Out of 10 sheets that contain hafnium, which one comes to an ionisation energy of 5.52 eV, within 0.03 eV? We check the candidates one after another with PBEsol in VASP. The crystal structures were relaxed beforehand with PBE, a different method from the one used for these values. From previous calculations, the candidates have these values of band gap:

\begin{tabular}{lr}
\hline
candidate & band gap (eV) \\
\hline
HfSeS & 0.77 \\
ZrHf3S8 & 1.17 \\
HfSn2SeS5 & 0.52 \\
Zr2Hf2TeSe3S4 & 0.30 \\
Hf3TeSe2S3 & 0.50 \\
Hf3Te2SeS3 & 0.23 \\
HfBrN & 2.03 \\
Hf4Se7S & 0.58 \\
HfPtSe4 & 0.93 \\
Hf2Se3S & 0.66 \\
\hline
\end{tabular}

Previous results give us a rule of thumb for sheets that contain hafnium. When their band gap is larger, their ionisation energy is mostly higher too, and this guides the choice.

First up is HfSn2SeS5, and its ionisation energy is 6.18 eV. The value lies above the target. A crystal with a smaller band gap should help, so Hf3Te2SeS3 (0.23 eV) is next, giving 5.04 eV. The linear estimate from the last two results is a band gap of about 0.35 eV. That makes Zr2Hf2TeSe3S4, with 0.30 eV, the nearest remaining match, and it gives 5.53 eV. So this is the crystal we set out to find, and it took three runs to get there.